We determine the pressure at which the lattice parameter a of CoNi3SiGe (P3m1) reaches 3.889 Å within 0.002 Å, using r2SCAN calculations in VASP. Calculations are available only at the following settings: 0, 3, 6 and 9 GPa.

At 0 GPa, the initial calculation yields 3.905 Å.
The current value is too high. Since pressure usually shortens the lattice parameters, the next run uses 6 GPa and gives 3.875 Å.
A linear fit to the two most recent results places the target near 3.2 GPa. At 3 GPa, the nearest setting available, the result is 3.889 Å.
This lies within the tolerance, and the search ends.